## Which of the crystals of space group Cm that contain tellurium reaches the wanted maximum zone-centre phonon frequency without LO shift

Out of 11 crystals of space group Cm that contain tellurium, one with a maximum zone-centre phonon frequency without LO shift of 168 cm⁻¹ is sought, within 4 cm⁻¹. Each candidate is calculated in turn with MACE-MPA-0 in MACE 0.3.16.

Previous calculations provide the mean nearest-neighbour distance for all candidates:

\begin{tabular}{lr}
\hline
candidate & mean nearest-neighbour distance (Å) \\
\hline
SnPb3TeSe3 & 2.9898 \\
Ge2Sb2Te4Se & 2.8107 \\
SiGe2PbTe5 & 2.7626 \\
Cd4HgTe3S2 & 2.6696 \\
Sn3TeSeS & 2.9281 \\
MnCd5Te4Se2 & 2.7109 \\
Ge2Bi2Te4Se & 2.8428 \\
Zn4Cd2Te3S3 & 2.4947 \\
MgZn5Te6 & 2.6948 \\
Na2MnSnTe4 & 2.9623 \\
GePb3TeSe3 & 2.8538 \\
\hline
\end{tabular}

Earlier results for crystals of space group Cm that contain tellurium show that those with a larger mean nearest-neighbour distance mostly have a lower maximum zone-centre phonon frequency without LO shift. This guides the choice of the next candidate.

The first candidate is Sn3TeSeS. Its maximum zone-centre phonon frequency without LO shift comes out as 196 cm⁻¹. The result is above the target. A crystal with a larger mean nearest-neighbour distance is next, SnPb3TeSe3 at 2.9898 Å, and it gives 116 cm⁻¹. By a linear estimate from the last two results, the target lies near a mean nearest-neighbour distance of 2.9497 Å. The closest candidate left is Na2MnSnTe4 (2.9623 Å). It gives 168 cm⁻¹. That settles it: this is the crystal that was looked for.